# Tuning the mean nearest-neighbour distance of NbSe2 (single layer) through the biaxial strain in its plane

Calculations with PBEsol in GPAW locate the biaxial strain in its plane at which the mean nearest-neighbour distance of NbSe2 (single layer) comes to 2.595 Å, accepting a deviation of 0.001 Å. We compute this quantity only at 0, +1.2, +2.4 and +3.6 %.

The first run, at 0 %, gives 2.586 Å. With the current value too low, we turn to +1.2 %, because stretching a crystal usually moves its atoms apart. This run yields 2.595 Å. With this value inside the tolerance around the target of 2.595 Å, the search concludes.